For CsPbBr2Cl (P4/mmm), we search for the biaxial strain in the (100) plane that gives a minimum direct gap of 1.929 eV within 0.010 eV, using r2SCAN in GPAW 26.7.0. For this question, the data set offers runs at -1.6, -0.8, 0, +0.8 and +1.6 % and nowhere else.

At 0 %, the first calculation yields 2.035 eV. That is too high, and one run does not show which way to go, so a second run follows at +1.6 %. It gives 2.092 eV.

Since the result moves away from the target, the next run goes to -0.8 %, on the other side. It gives 1.928 eV. The search stops at -0.8 %, where the value of 1.928 eV meets the target of 1.929 eV. By interpolation, the value would be exactly 1.929 eV at about -0.793 %.